Looking for the thickness of a film with (001) faces that puts the electron affinity of AgCl (rock salt) at 4.499 eV to within 0.002 eV, using PBE calculations in VASP 6.6.1. The available settings are limited to 8.4, 11.2, 14 and 16.9 Å, and the answer must be sought among these.

First run at 16.9 Å: 4.520 eV. Since the first run already used an extreme setting and its value was too high, the search can only move one way. 11.2 Å is next and gives 4.493 eV. The results at 11.2 Å and 16.9 Å fall on either side of the target, so we picked 14 Å in between: 4.498 eV. That is within the tolerance, so the search stops here after three runs.

To keep track, the runs just described are listed here in the order they were made.

```
thickness (Å)  electron affinity (eV)
16.9                            4.520
11.2                            4.493
14                              4.498
```